Selecting from point defects in crystals that contain carbon by defect formation energy

Which of 14 point defects in crystals that contain carbon has a defect formation energy of 5.8 eV, within 0.2 eV? We calculate the defect formation energy one candidate at a time with SevenNet-l3i5 in SevenNet 0.13.0.

We start from the outward shift of the neighbours of the candidates, as found in earlier calculations.

```json
[
  {"candidate": "Ge5C", "crystal structure": "C2/m", "defect": "Ge vacancy (site 4 of 5), cell of 23 atoms", "mean outward shift of neighbours (Å)": -0.3},
  {"candidate": "Hf3TiC2N2", "crystal structure": "R3m", "defect": "Hf vacancy (site 3 of 3), cell of 31 atoms", "mean outward shift of neighbours (Å)": 0.1},
  {"candidate": "SiPbC2", "crystal structure": "P3m1", "defect": "Si vacancy (site 2 of 3), cell of 35 atoms", "mean outward shift of neighbours (Å)": 0.4},
  {"candidate": "Al4C3", "crystal structure": "R-3m", "defect": "C-on-Al antisite (4-fold site), −1.5% biaxial strain in the (0001) plane, cell of 28 atoms", "mean outward shift of neighbours (Å)": -0.1},
  {"candidate": "Hf4WC5", "crystal structure": "R-3m", "defect": "C vacancy (site 2 of 3), cell of 29 atoms", "mean outward shift of neighbours (Å)": 0.1},
  {"candidate": "TaSi4C5", "crystal structure": "P3m1", "defect": "Si vacancy (site 2 of 4), cell of 39 atoms", "mean outward shift of neighbours (Å)": 0.2},
  {"candidate": "Ti6AlSiC4", "crystal structure": "P-6m2", "defect": "C vacancy (site 2 of 2), cell of 47 atoms", "mean outward shift of neighbours (Å)": 0.1},
  {"candidate": "TaNbC2", "crystal structure": "R-3m", "defect": "Ta vacancy, cell of 27 atoms", "mean outward shift of neighbours (Å)": 0.1},
  {"candidate": "Hf4CS2N", "crystal structure": "P-3m1", "defect": "N vacancy, cell of 31 atoms", "mean outward shift of neighbours (Å)": 0.0},
  {"candidate": "Si2GeSnC2", "crystal structure": "P3m1", "defect": "Ge vacancy, cell of 23 atoms", "mean outward shift of neighbours (Å)": -0.4},
  {"candidate": "ZrTa5C6", "crystal structure": "P-3m1", "defect": "Zr vacancy, cell of 47 atoms", "mean outward shift of neighbours (Å)": 0.0},
  {"candidate": "NbSiC2", "crystal structure": "P6_3mc", "defect": "Si-on-Nb antisite, cell of 32 atoms", "mean outward shift of neighbours (Å)": -0.2},
  {"candidate": "Ge7C", "crystal structure": "P-43m", "defect": "Ge vacancy (next to 4 Ge), cell of 31 atoms", "mean outward shift of neighbours (Å)": -0.4},
  {"candidate": "Hf4Nb2C3N3", "crystal structure": "Pm", "defect": "N vacancy (site 1 of 3), cell of 23 atoms", "mean outward shift of neighbours (Å)": 0.0}
]
```

For point defects in crystals that contain carbon, earlier results suggest that the defect formation energy is mostly higher where the outward shift of the neighbours is larger, and the search follows this trend.

The first result, for the C vacancy in Ti6AlSiC4, is 1.9 eV.

The result is below the target. Next is the Si vacancy in SiPbC2, with a larger outward shift of the neighbours of 0.4 Å, giving 6.3 eV.

To bring the value down, the search moves to a smaller outward shift of the neighbours and takes the Si vacancy in TaSi4C5 (0.2 Å), which gives 5.8 eV.

The calculation for the Si vacancy in TaSi4C5 gives 5.8 eV and meets the target, so the search ends after three runs.